Calculations with PET-OMAD-S in UPET were performed for one candidate at a time, in order to identify among 10 crystals that contain gallium one whose bulk modulus is 63.63 GPa, within 0.80 GPa.

The formation energy of each candidate, as known from earlier calculations, is listed in the following table.

| candidate | structure | formation energy (eV/atom) |
|---|---|---|
| GaIn2AsP2 | Cm | -0.239 |
| GaInSbP3 | P3m1 | 0.052 |
| Ga8SbAs6P | Pmm2 | -0.286 |
| Al2GaIn3N6 | P31m | -0.512 |
| Al5GaAs5P | Pm | -0.430 |
| GaHgSe2 | R-3m | -0.290 |
| Ga5InSbAs5 | P3m1 | -0.240 |
| GaP | R-3m | -0.282 |
| Sc3Al3Ga2P8 | Cmm2 | -0.616 |
| GaIn4Sb2P3 | Cm | -0.133 |

In the search, use was made of the tendency, seen in earlier results for crystals that contain gallium, of a higher formation energy to go mostly with a lower bulk modulus.

1. A value of 52.49 GPa was obtained for the first candidate, GaInSbP3.
2. This result is too low, so a candidate with a lower formation energy was taken next: GaIn4Sb2P3, with a formation energy of -0.133 eV/atom. It gave 54.31 GPa.
3. As the value fell short of the target, GaIn2AsP2, whose formation energy is lower at -0.239 eV/atom, was calculated next and gave 63.47 GPa.

Since the result corresponds to the target of 63.63 GPa, this crystal was taken as the one sought.